The target is a band gap of 2.538 eV, within 0.100 eV, among 11 crystals of space group R3. Calculations with rev-vdW-DF2 in VASP were done for one candidate at a time. The table below lists the formation energy of each candidate, taken from earlier calculations.

\begin{tabular}{lr}
\hline
candidate & formation energy (eV/atom) \\
\hline
MgHf2GeO6 & -2.984 \\
Ni2Sb2Se3S3 & -0.226 \\
ZrTiPtSe6 & -0.900 \\
AgAuReCl6 & -0.525 \\
WSiSnO6 & -2.084 \\
TiZn2GeO6 & -2.128 \\
MgSi2GeO6 & -2.469 \\
MnCrBr3Cl3 & -1.057 \\
MnSnCl6 & -1.127 \\
LiTaAuBr6 & -0.992 \\
ZrPtSnSe6 & -0.616 \\
\hline
\end{tabular}

In earlier results for crystals of space group R3, the formation energy and the band gap mostly move in opposite directions, with a higher formation energy going with a smaller band gap, and this guided the choice.

The calculation for MnSnCl6, the first candidate, gives 1.099 eV.

Since the result is too low, I moved to TiZn2GeO6, whose formation energy is lower at -2.128 eV/atom, and this gives 2.533 eV.

The result is within the tolerance of the target, which means this is the crystal being looked for. The search took two runs.